We look for the pressure at which Re (hcp) has a lattice parameter a of 2.7690 Å. A deviation of up to 0.0010 Å is accepted. Each run is a PBE calculation with Quantum ESPRESSO 7.5. Runs are only possible at 0, 2, 4, 6 and 8 GPa.

At 0 GPa, the first calculation gives 2.7742 Å. So far the result is too high. From physics, pressure usually shortens the lattice parameters. The next setting is chosen on the side this points to. 4 GPa gives 2.7644 Å. Drawing a straight line through the last two results gives about 2.1 GPa. The next run is at 2 GPa, the nearest option. The result is 2.7693 Å. This matches 2.7690 Å within the tolerance. No further runs are needed.